Determination of the pressure at which MoSe2O9 (Cmmm) attains a specified mean nearest-neighbour distance

The aim is a mean nearest-neighbour distance of 1.783 Å (tolerance 0.002 Å) for MoSe2O9 (Cmmm), to be reached by adjusting the pressure. All runs are carried out with VASP at the PBEsol level. Only the settings 0, 3, 6 and 9 GPa can be used for runs.

The search is begun at 3 GPa, where 1.803 Å is found. A value that is too high has been obtained up to this point. Given that pressure usually brings the atoms closer together, the next run is made at 9 GPa. The result is 1.782 Å. The target of 1.783 Å is thus reached within the tolerance, and the search ends here. The exact target, 1.783 Å, corresponds to about 8.71 GPa when the runs are interpolated.